## Finding the biaxial strain in the (11-20) plane that gives InTlP2 (R3m) its wanted strain normal to the plane

This search targets a strain normal to the plane of −1.3 %, within 0.1 %, for InTlP2 (R3m). The variable is the biaxial strain in the (11-20) plane, and r2SCAN calculations in the unnamed code supply each value. Only the settings -2, -1, +1 and +2 % enter the calculations, so the answer must come from among them.

We begin at +1 % and obtain −0.7 %. The current result is too high, and a crystal that is stretched in a plane usually gets thinner across it. The next run therefore uses +2 % and yields −1.3 %. This meets the target of −1.3 % within the tolerance, so no further runs are needed.